Finding the pressure that gives PbS (zinc blende) the wanted density

This search looks for the pressure at which the density of PbS (zinc blende) equals 6.29 g/cm³, with a tolerance of 0.07 g/cm³. The calculations are done with PBE in the unnamed code. Results can be obtained at -2, -1, 0, 0.3, 0.7, 1.5, 3, 5, 7.5 and 10 GPa, but not at intermediate settings.

Run one is made at 0 GPa and gives 5.41 g/cm³. So far the result is too low. It is known that pressure raises the density. The search therefore moves to 0.3 GPa, which gives 5.46 g/cm³.

The last two runs, joined by a straight line, meet the target near 5.28 GPa. Of the available settings, 5 GPa is closest. It gives 6.05 g/cm³. A straight line through the last two runs reaches the target at about 6.91 GPa. The nearest available setting is 7.5 GPa, which gives 6.32 g/cm³. This is within the tolerance, and the search ends.